Task: find the strain along the line at right angles to a shortest lattice vector under uniaxial stress that gives MnSb2F12 (single layer) an ionisation energy of 8.484 eV, within 0.004 eV. The answer comes from r2SCAN calculations done in the unnamed code. The search is limited to the settings -0.75, 0, +0.75 and +1.5 %, since runs are possible there and nowhere else.

At +0.75 %, the first value is 8.538 eV. The result is too high, but a single run does not show the direction. The next run, at +1.5 %, gives 8.567 eV. A linear estimate from the last two runs points to about -0.65 %. The closest setting on offer is -0.75 %. It gives 8.487 eV. That lies within the tolerance around the target of 8.484 eV. The search stops here.